At which share of Ge replaced by Ga does the lattice parameter a of Si7Ge4C (Cm) reach 14.0565 Å, within 0.0040 Å? This is answered with r2SCAN calculations in the unnamed plane-wave code. Possible runs are restricted to the settings 0, 8.33, 12.5 and 25 %.

The first run, at 12.5 %, gives 14.1214 Å. The value is above the target. With a single point the direction is not yet known, so we try 0 % next and get 14.0544 Å. That is close enough to the target 14.0565 Å, and the search ends after two runs.